We look for the pressure at which CsSb2Se6 (Fd-3m) has a density of 4.497 g/cm³ (to within 0.030 g/cm³), using PBE in VASP. Runs can be performed at 0, 1.5, 3 and 4.5 GPa, but not at any intermediate setting.

At 4.5 GPa, the first result is 5.063 g/cm³. The value we have is too high, and pressure raises the density. This places the next run at 3 GPa, which returns 4.898 g/cm³. Fitting a straight line to the last two runs gives about -0.6 GPa. Running at 0 GPa, the nearest setting, yields 4.499 g/cm³. This matches the target of 4.497 g/cm³ within the tolerance, so the search ends.